## Searching crystals that contain phosphorus for a crystal with a chosen minimum direct gap

Among 13 crystals that contain phosphorus, the search looks for one whose minimum direct gap comes to 0.895 eV, give or take 0.200 eV, calculating candidates one by one with rSCAN in VASP 6.6.1. All values refer to crystal structures that were relaxed beforehand with r2SCAN. The table below lists the mean atomic mass of each candidate, which is already known.

```
candidate          mean atomic mass (u)
In6SbAsP4 (C222)                   84.1
AlGa2InP4 (Cm)                     50.6
Al2PN (P-4m2)                      24.7
B7Sb3P4 (R3m)                      40.3
B5SbAs2P2 (R3m)                    38.8
Al6SbAsP4 (C222)                   40.2
Al3Ga3AsP5 (P3m1)                  43.3
In3AsP2 (I-4m2)                    80.2
RhP2 (P2_1/c)                      55.0
InP3O9 (Cc)                        27.1
AlIn2SbP2 (P3m1)                   73.4
In3SbP2 (Imm2)                     88.0
Li6AsPO8 (P23)                     17.2
```

Earlier results for crystals that contain phosphorus offer a useful guide: among them, a higher mean atomic mass mostly goes with a smaller minimum direct gap. That pattern shapes the choice of which candidate to try. The search starts with InP3O9, which gives 5.416 eV. Since the value is above the target, the search moves to a crystal with a higher mean atomic mass, namely In6SbAsP4 (84.1 u), which gives 0.436 eV. Following a straight line through the last two points leads to a mean atomic mass of about 78.8 u. The best match left is In3AsP2, with 80.2 u, and the calculation returns 0.650 eV. The result falls short, which calls for a crystal with a lower mean atomic mass. The choice falls on RhP2, at 55.0 u, and the calculation gives 0.830 eV. This result is close enough to the target of 0.895 eV, which makes this crystal the one sought.